This search concerns Mn3Pt (P-4m2) and its mean nearest-neighbour distance. The target is 2.572 Å, with a tolerance of 0.001 Å. The setting to vary is the biaxial strain in the (001) plane, and the runs use PBEsol in VASP. The only settings that can be computed are -2.25, -1.5, -0.75 and 0 %.

At -1.5 %, the first run gives 2.551 Å. At this point the value is too low. The relevant fact is that stretching a crystal usually moves its atoms apart. This points to 0 % as the next setting. The run gives 2.572 Å. The result falls inside the tolerance. The search is complete.